## The electron affinity of films that contain phosphorus: selection of a crystal with the wanted value

Among 11 films that contain phosphorus, one with an electron affinity of 4.59 eV within 0.03 eV is searched for. Each candidate is calculated in turn with LDA using VASP. All structures had been relaxed with PBE before the values were calculated. From previous calculations, the band gap is available for each candidate. These values are given below.

```
candidate	crystal structure	film	band gap (eV)
Al2AsP(11-20)	R3m	11.9 Å	1.05
Al2InP3(11-20)	P3m1	8.0 Å	1.37
AlGa4P5(100)	I-4m2	7.8 Å	1.19
InP(110)	zinc blende	6.3 Å	0.63
AlGa2In2P5(11-20)	R3m	8.0 Å	1.29
BP(10-10)	wurtzite	8.3 Å	0.66
B7As2P5(110)	–	11 Å, As at the surface	0.25
B7P5N2(110)	–	11 Å, N at the surface	0.32
GaP(110)	zinc blende	7.8 Å	1.17
Pb2PF(11-20)	R-3m	8.3 Å	0.32
B2PN(11-20)	R3m	7.3 Å	0.15
```

Earlier results for films that contain phosphorus show that those with a larger band gap mostly have a smaller electron affinity. This is used to guide the choice of candidates.

The search starts with B2PN(11-20), for which 5.11 eV is obtained.

Since the value is too high, BP(10-10) is calculated next for its larger band gap of 0.66 eV. The result is 4.69 eV.

This is too high, so a crystal with a larger band gap is taken next: Al2AsP(11-20), with 1.05 eV. It gives 4.61 eV.

The search among the crystals ends here, since this one fulfils the condition.